Which of 9 films with (11-20) faces has an ionisation energy of 5.0 eV, to within 0.1 eV? We calculate the ionisation energy with PBE in CP2K 2026.2, one candidate at a time. Before these calculations, the structures were relaxed with a different method, PBEsol. For each candidate, the table lists the band gap from earlier calculations.

<table>
<tr><th>candidate</th><th>crystal structure</th><th>film</th><th>band gap (eV)</th></tr>
<tr><td>SiGe2C(11-20)</td><td>P3m1</td><td>7.0 Å</td><td>0.269</td></tr>
<tr><td>ZnCdHgS3(11-20)</td><td>P3m1</td><td>8.0 Å</td><td>1.523</td></tr>
<tr><td>Cd2TeSe(11-20)</td><td>P3m1</td><td>6.7 Å</td><td>1.840</td></tr>
<tr><td>In3As2N(11-20)</td><td>P3m1</td><td>8.1 Å</td><td>0.549</td></tr>
<tr><td>InBAs2(11-20)</td><td>P3m1</td><td>7.5 Å</td><td>0.462</td></tr>
<tr><td>Mg4SiGe(11-20)</td><td>R-3m</td><td>11.2 Å</td><td>0.160</td></tr>
<tr><td>CsRbTiF6(11-20)</td><td>P3m1</td><td>6.0 Å</td><td>5.021</td></tr>
<tr><td>AlIn3N4(11-20)</td><td>P3m1</td><td>8.6 Å</td><td>0.674</td></tr>
<tr><td>CuScO2(11-20)</td><td>P6_3/mmc</td><td>6.4 Å</td><td>2.195</td></tr>
</table>

To choose the next candidate, we use a trend seen in earlier results for films with (11-20) faces: where the band gap is larger, the ionisation energy is mostly higher as well.

1. We begin with AlIn3N4(11-20), for which the calculation gives 5.4 eV.
2. Too high, then, and so the next candidate should have a smaller band gap. We take Mg4SiGe(11-20) (0.160 eV) and find 3.9 eV.
3. The last two results, joined by a straight line, reach the target at a band gap of roughly 0.537 eV. In3As2N(11-20), with 0.549 eV, is the nearest candidate left, and its result is 5.0 eV.

This is the crystal we were looking for, and the search ends here after three runs.